**Search over biaxial strain in the (0001) plane for a target density in InAlN2 (P3m1)**

This section determines the biaxial strain in the (0001) plane required for InAlN2 (P3m1) to reach a density of 5.46 g/cm³ within 0.01 g/cm³. All runs were performed in VASP 6.6.1 at the PBE level. The runs are restricted to the settings -3, -2, -1 and 0 %.

At 0 %, the first calculation yielded 5.31 g/cm³. Because stretching a crystal usually lowers its density, a result that is too low indicates on which side the next setting lies. -2 % was therefore run, giving 5.46 g/cm³. The target of 5.46 g/cm³ is thereby met within the tolerance, and the search was stopped.